The target is a band gap of 4.357 eV, within 0.200 eV. There are 12 crystals of two elements to choose from. Each is calculated in turn with AM05 in ABINIT. Relaxation of the structures was done earlier, with PBEsol. The table below gives the mean atomic mass of each candidate, which is already known.

\begin{tabular}{lrr}
\hline
candidate & structure & mean atomic mass (u) \\
\hline
CdSe & wurtzite & 95.69 \\
Al2O3 & I4/mmm & 20.39 \\
SiGe & I-4m2 & 50.36 \\
PtSi & zinc blende & 111.58 \\
BeSe & zinc blende & 43.99 \\
SiO2 & P3\_121 & 20.03 \\
MgS & rock salt & 28.18 \\
ZnS & wurtzite & 48.72 \\
GePb & I-4m2 & 139.91 \\
TiO2 & P4\_2/mnm & 26.62 \\
TiO2 & P3\_121 & 26.62 \\
HgSe & wurtzite & 139.78 \\
\hline
\end{tabular}

Earlier results for crystals of two elements show a trend. Those with a higher mean atomic mass mostly have a smaller band gap. We use this to guide the choice.

We start with ZnS, which gives 2.257 eV. This is too low, so the next candidate has a lower mean atomic mass: Al2O3, with 20.39 u. It gives 4.453 eV. The result is close enough to the target of 4.357 eV. This crystal is the answer, found after two runs.